It is to be determined at which strain along [0001] under uniaxial stress the volume per atom of Al4NiRhRu2 (R-3m) is 13.111 Å³, with a tolerance of 0.010 Å³. PBE calculations in Quantum ESPRESSO 7.5 are used for this. Only the settings -3, -2, -1 and 0 % are available for the runs.

A first run was made at 0 %, giving 13.139 Å³.

The result so far is too high. Given that stretching a crystal usually gives it more volume, the appropriate next setting is -2 %, and the value obtained with it is 13.003 Å³.

The target lies between the results at -2 % and 0 %, so -1 % was tried next. It gave 13.072 Å³.

The search is concluded without a suitable setting being found. The target, 13.111 Å³, falls between the results for -1 % and 0 %, but both lie outside the tolerance. The best result is 13.139 Å³, obtained with 0 %, and the target would be reached at about -0.4 % by linear interpolation.